At which biaxial strain in the (0001) plane does the minimum direct gap of Ga3As2P (P3m1) come to 0.63 eV, within 0.01 eV? I answered this with calculations using PBE in the unnamed code. Only -1.5, -0.75, 0, +0.75 and +1.5 % can be used as settings.

A first run at -0.75 % results in 0.58 eV. The result falls short of the target, but from one run I cannot tell whether to increase or decrease the setting. A second run at +0.75 % gives 0.46 eV. Drawing a straight line through the two most recent results puts the target at roughly -1.38 %. The nearest setting I can use is -1.5 %. It gives 0.63 eV. This falls within the tolerance, which ends the search after three runs.